Calculations with r2SCAN+D4, performed in the unnamed plane-wave code, are used to locate the biaxial strain in the (0001) plane at which AlGa3O6 (R3) has an effective hole mass of 1.606 mₑ, within 0.010 mₑ. Within this study, a crystal can be computed at -0.8, 0, +0.8 and +1.6 % only.

Starting at -0.8 % gives a value of 1.409 mₑ. The search began at the very edge of the available settings, and that first result fell short. The next step was therefore 0 %, and it produced 1.491 mₑ. A linear estimate from the two most recent results points to roughly +1.12 %. The closest setting that can be used is +0.8 %, and it yields 1.604 mₑ. The value is acceptably close to 1.606 mₑ, and no further runs are required.